The mean nearest-neighbour distance of NaBi (P4/mmm) is to be brought to 3.2925 Å, within 0.0020 Å, by adjusting the thickness of a film with (110) faces. Each run is a PET-MAD-S 1.6 calculation in UPET 0.3.1. Calculations are available at the following settings only: 4.8, 9.6, 14.4 and 19.2 Å.

Starting at 14.4 Å, one obtains 3.2825 Å.

The value falls short of the target. As one run does not reveal the direction, 19.2 Å is tried next, giving 3.2930 Å. This falls within the tolerance of the target, so the search ends.